For PbTe (rock salt), the strain along [110] under uniaxial stress is sought at which the band gap equals 0.472 eV within a tolerance of 0.009 eV. The calculations use PBEsol in VASP. At settings other than 0, +0.75, +1.5 and +2.25 %, no runs could be done.

The calculation at +0.75 % serves as a starting point and gives 0.595 eV. As the value is too high and its dependence on the setting is not yet known, a second calculation is performed at +2.25 %. It yields 0.477 eV. This result is close enough to the target of 0.472 eV, so the search stops here, after two runs in total.